## Looking through crystals that contain gadolinium for the density we are after

The goal is a density of 7.7 g/cm³, within 0.2 g/cm³. The candidates are 11 crystals that contain gadolinium. We compute them one by one using PBEsol in VASP. We do know the mean atomic mass of every candidate. The table lists it:

| candidate | structure | mean atomic mass (u) |
|---|---|---|
| GdYN2 | P4/mmm | 69 |
| Li3GdAg4 | Im-3m | 76 |
| GdMgCo4 | F-43m | 70 |
| Gd2O3 | P6/mmm | 72 |
| KGdS2 | R-3m | 65 |
| GdPt2Si2 | I4/mmm | 121 |
| Gd2SeO2 | P-3m1 | 85 |
| GdY3Ni4Sb4 | P-43m | 95 |
| GdYPt2Sb2 | R3m | 147 |
| Gd2TiAlO6 | P4/mmm | 49 |
| LaGdP12 | Fm-3m | 48 |

Earlier results for crystals that contain gadolinium show a trend. Those with a higher mean atomic mass mostly have a higher density. We use this to guide the choice. We calculate GdYPt2Sb2 first and get 10.4 g/cm³. That is too high. So we want a crystal whose mean atomic mass is lower. We take GdPt2Si2, with a mean atomic mass of 121 u. It gives 11.8 g/cm³. That is a step back. GdPt2Si2 moved away from the target, against the trend. So the mean atomic mass alone does not decide it. To bring the value down, we go to a crystal with a lower mean atomic mass: GdMgCo4, at 70 u. This gives 8.4 g/cm³. A linear estimate from the last two points says the mean atomic mass should be about 60 u. The closest remaining candidate is KGdS2, with 65 u. Its result is 4.2 g/cm³. The result is too low, so the next mean atomic mass should be higher. GdYN2 has 69 u. It gives 7.8 g/cm³. This is close enough to 7.7 g/cm³. So this crystal is the one we wanted.